Goal: find the biaxial strain in the (001) plane at which AlN (rock salt) has a minimum direct gap of 5.766 eV, within 0.010 eV. We use PBEsol calculations in VASP. Values are available at -3.6, -2.4, -1.2 and 0 %. Other settings have no entries.

The first run, at −3.6 %, gives 5.946 eV. The first run used a setting at one end of the range. Its result was too high. Only settings on one side are left. The next run uses −2.4 % and gives 5.866 eV. A linear estimate from the last two runs gives about −0.9 %. We run at the nearest setting, −1.2 %, and get 5.766 eV. The target is met within the tolerance. The search ends after three runs.